Calculations with PBEsol in VASP are used to find the share of Te replaced by I at which the lattice parameter c of CrTe (NiAs type) comes to 5.9976 Å, within 0.0050 Å. The choice of setting is confined to 0, 5.56, 8.33 and 16.67 %, as runs cannot be performed anywhere else.

A first run was made at 16.67 %, giving 6.0415 Å.

Since the first run, at an extreme setting, gave a value that was too high, the settings on one side only are left. The next run is made with 8.33 %, giving 6.0002 Å.

The result lies within the tolerance of the target, and no further runs are made. In total, two runs were required.